This search determines the share of Li replaced by Na that brings the volume per atom of LiGe2N3 (Cmc2_1) to 11.064 Å³, within 0.060 Å³. Calculations use PBEsol and are performed in VASP. Runs are available only at the following settings: 0, 25, 50, 75 and 100 %.

Run 1, at 100 %: 12.236 Å³. First run: boundary setting, value too high. Consequently only one direction is open. The next run, with 50 %, returns 11.710 Å³. The target has not yet been reached in the direction of the last step, so the setting is moved further, to 25 %. Result: 11.422 Å³. Direction correct, step insufficient. Next run at 0 %: 11.071 Å³. The search is terminated: the tolerance is satisfied after four runs.